For LaTiTaO6 (Pna2_1), we seek the biaxial strain in the (001) plane giving a volume per atom of 12.524 Å³, with a tolerance of 0.020 Å³, from PBE calculations carried out in VASP. Calculations are available only at -2.25, -1.5, -0.75 and 0 %.

Starting at 0 %, we obtain 12.832 Å³.

The value so far is too high. Since stretching a crystal usually gives it more volume, the next run used -0.75 %, which gave 12.698 Å³.

Drawing a straight line through the last two results gives about -1.72 % for the target. At -1.5 %, the nearest setting available, the result is 12.592 Å³.

From the last two runs, a linear estimate puts the target at about -1.98 %. The closest available setting is -2.25 %, which gives 12.510 Å³.

With this, the search for 12.524 Å³ is complete after four runs.